Matching a wanted band gap within crystals of space group I-4m2

We look for a crystal with a band gap of 2.9 eV, give or take 0.2 eV, among 9 crystals of space group I-4m2. Each candidate is calculated in turn with r2SCANh in VASP. All structures used here were first relaxed with PBEsol.

For every candidate we already know the mean atomic mass, as listed below.

| candidate | mean atomic mass (u) |
|---|---|
| Cd5TeSe2S2 | 91.2 |
| MgScTe2I | 90.3 |
| ScTaSi2O8 | 34.2 |
| LaGdAs2O8 | 47.8 |
| MgScSe2I | 70.8 |
| ZrHfSi2O8 | 37.8 |
| MgScS2I | 52.1 |
| Zn3Te2Se | 88.4 |
| LaGdP2O8 | 40.5 |

In crystals of space group I-4m2, as earlier results show, the band gap mostly decreases as the mean atomic mass becomes higher. This served as our guide in the search. The search begins with Cd5TeSe2S2. Its band gap is 1.5 eV. Too low, so we move to a lower mean atomic mass. The candidate MgScSe2I has 70.8 u and gives 2.8 eV. This is within the tolerance of the target value, so this crystal is the one we wanted and no further candidates need to be checked.